### Adjustment of biaxial strain in the (11-20) plane to reach a specified density for SiGe3 (R3m)

For SiGe3 (R3m), the biaxial strain in the (11-20) plane yielding a density of 4.56 g/cm³ to within 0.02 g/cm³ is sought. PBE calculations with CP2K are used for this purpose. Runs could be performed at -2.4, -1.2, 0, +1.2 and +2.4 % only.

The search is started at +2.4 %, where 4.27 g/cm³ is obtained. The value obtained so far was too low. Since stretching a crystal usually lowers its density, the search was moved to +1.2 %, where 4.35 g/cm³ was obtained. A straight line through the last two runs reaches the target at about -1.9 %. The nearest available setting, -2.4 %, gives 4.61 g/cm³. A linear estimate from the last two runs places the target near -1.7 %, so the closest available setting, -1.2 %, is used next and yields 4.52 g/cm³. No setting meets the tolerance. The neighbouring settings -2.4 % and -1.2 % give results either side of the target of 4.56 g/cm³, but neither lies close enough. The nearer is -1.2 %, with 4.52 g/cm³, and a straight line between the two results reaches 4.56 g/cm³ at about -1.7 %.